Goal: pick, from 8 crystals that contain sodium, a crystal with a Young's modulus of 38.10 GPa within 2.00 GPa. The Young's modulus comes from LDA runs in Quantum ESPRESSO 7.5, one candidate at a time.

Earlier calculations supply the volume per atom for every candidate. The table collects these values.

```
candidate	structure	volume per atom (Å³)
NaAgCl2	P4/mmm	19.6
Na2O	antifluorite	13.3
NaF	zinc blende	15.5
NaF	P6_3/mmc	14.1
NaF	rock salt	11.6
Na2Te	antifluorite	30.0
NaTaO3	cubic perovskite	11.9
Na2Se	antifluorite	24.5
```

For crystals that contain sodium, earlier results link a larger volume per atom to a lower Young's modulus in most cases, and the search follows this trend. The first candidate is NaF (zinc blende), with a Young's modulus of 16.83 GPa. Below target. Next comes NaF (P6_3/mmc), with a smaller volume per atom (14.1 Å³), and the result is 38.33 GPa. This crystal fits the target of 38.10 GPa, and the search stops here.